Selection of a crystal from crystals that contain sulfur by its minimum direct gap

The search is for a crystal among 11 crystals that contain sulfur whose minimum direct gap is 1.251 eV within 0.090 eV. Calculations with r2SCAN+rVV10 in VASP are done for one candidate at a time. The structures used were not relaxed with the present method but had been relaxed earlier with PBE.

For each candidate, the mean atomic mass is already available:

```
candidate   structure  mean atomic mass (u)
MgS            P6_3mc                    28
Na2LiSc3S6       P2/m                    32
AlGaIn2S6          R3                    52
Li6Hf2S7         C2/c                    42
TiSO5            Pnma                    23
Cd2SeS            R3m                    84
SrCuBiS3         Cmcm                    76
Cd3SeS2          P3m1                    80
CdPb3S4          R-3m                   108
SnPbSeS           R3m                   109
TiPbSO2        P4/mmm                    64
```

For crystals that contain sulfur, earlier results show that a higher mean atomic mass mostly goes with a smaller minimum direct gap. This was used to guide the choice. The search begins with TiPbSO2. Its minimum direct gap comes out as 0.442 eV. To bring the result up, Li6Hf2S7 was tried, having a lower mean atomic mass of 42 u. It gives 2.258 eV. A straight line through the last two results puts the target at a mean atomic mass of about 54 u. Of the remaining candidates, AlGaIn2S6 comes nearest (52 u), and it gives 1.441 eV. No crystal meeting the criterion was identified in three runs. The required mean atomic mass is estimated to lie between 52 u and 64 u, judging from the results obtained and the rule followed in the search. None of the candidates not yet computed has a value in that range. The best result was recorded for AlGaIn2S6: 1.441 eV.